### Going through crystals that contain silver to hit a chosen formation energy

Which of these 13 crystals that contain silver has a formation energy of -0.230 eV/atom, within 0.020 eV/atom? We find out by calculating formation energy for one candidate after another with SOGGA in VASP. Let's start from what we have: the mean nearest-neighbour distance of every candidate, known from earlier calculations.

| candidate | structure | mean nearest-neighbour distance (Å) |
|---|---|---|
| NaGa2AgSe4 | I-4 | 2.478 |
| GaAgSe2 | I-42d | 2.460 |
| Zr4Ti4ZnAg3 | I4mm | 2.803 |
| Zr4Ti4Ag3Au | I4mm | 2.810 |
| In3AgSbAsSe2 | Pmm2 | 2.639 |
| CaMgGaAgSe4 | I-4 | 2.507 |
| GaAgTe2 | I-42d | 2.651 |
| GaInCuAgSe4 | I-4 | 2.440 |
| Cu2AgSn | Amm2 | 2.682 |
| In3AgAs2Se2 | P-4m2 | 2.607 |
| CuAgSi4P6 | Cm | 2.239 |
| In3AgSb2Se2 | P-4m2 | 2.687 |
| Zr4Ti4Ag3Hg | I4mm | 2.833 |

So to pick the next candidate, we lean on what earlier results show for crystals that contain silver: those with a larger mean nearest-neighbour distance mostly have a higher formation energy. We begin with CaMgGaAgSe4 and get a formation energy of -0.861 eV/atom. Since the result is below the target, we pick Zr4Ti4Ag3Hg with its larger mean nearest-neighbour distance of 2.833 Å. That gives -0.101 eV/atom. A straight line through the last two results puts the target at a mean nearest-neighbour distance of about 2.778 Å. The closest remaining candidate is Zr4Ti4ZnAg3, at 2.803 Å, and it gives -0.079 eV/atom. So Zr4Ti4ZnAg3 took us further from the target, even though mean nearest-neighbour distance said otherwise. Mean nearest-neighbour distance is only a rough guide, and the search continues. Since the result is above the target, we pick In3AgSb2Se2 with its smaller mean nearest-neighbour distance of 2.687 Å. That gives -0.144 eV/atom. Too high. Next is In3AgSbAsSe2, whose mean nearest-neighbour distance is smaller at 2.639 Å, and it gives -0.181 eV/atom. Fitting a straight line through the last two results, we'd want a mean nearest-neighbour distance of roughly 2.575 Å. In3AgAs2Se2 comes closest among the rest at 2.607 Å. It gives -0.232 eV/atom. This crystal fits, and the search ends after six runs.